**Biaxial strain in the (100) plane and the band gap of TiO2 (rutile)**

The biaxial strain in the (100) plane is sought at which the band gap of TiO2 (rutile) comes to 3.322 eV, within 0.004 eV. The band gap is calculated with HSE06 in VASP. Structural relaxation was done separately, with PBE. Runs can be made only at -1.5, -0.75, 0, +0.75 and +1.5 %.

First result, at 0 %, is 3.335 eV.

The result exceeds the target. To find the direction, a second run is made at -1.5 %, giving 3.416 eV.

Wrong direction. Next run on the other side, at +1.5 %: 3.308 eV.

Between 0 % and +1.5 % the result crosses the target. Run at +0.75 %: 3.324 eV.

The target is 3.322 eV, and this result is within the tolerance. Total: four runs.